The aim is to find, among 10 crystals that contain tellurium, one with a mean nearest-neighbour distance of 2.9406 Å, within 0.0300 Å. Candidates are calculated one at a time with PBE in VASP. Below, the known mean atomic mass is given for each candidate.

| candidate | structure | mean atomic mass (u) |
|---|---|---|
| MoTeO6 | P4mm | 39.94 |
| Mg2Zn3Te4Se | R3m | 83.41 |
| Zn3Cd3Te2Se2S2 | Pc | 84.22 |
| Cd3Pb3Te3Se2S | Cm | 127.64 |
| HgPbTe2 | P-4m2 | 165.75 |
| Sc2GaSbTe5Se | Pm | 99.84 |
| Fe4TeS7 | R3 | 47.95 |
| Lu4Te3O3 | Cm | 113.07 |
| CrGeTe2 | P-3m1 | 94.96 |
| In2TeS2 | I4/mmm | 84.27 |

Guiding the choice here is a trend from earlier results for crystals that contain tellurium, in which a higher mean atomic mass mostly comes with a larger mean nearest-neighbour distance.

For the first candidate, Zn3Cd3Te2Se2S2, the result is 2.4957 Å.

Since the result is too low, Cd3Pb3Te3Se2S is chosen for its higher mean atomic mass (127.64 u). It gives 2.9466 Å.

This meets the target: Cd3Pb3Te3Se2S gives 2.9466 Å, after two runs.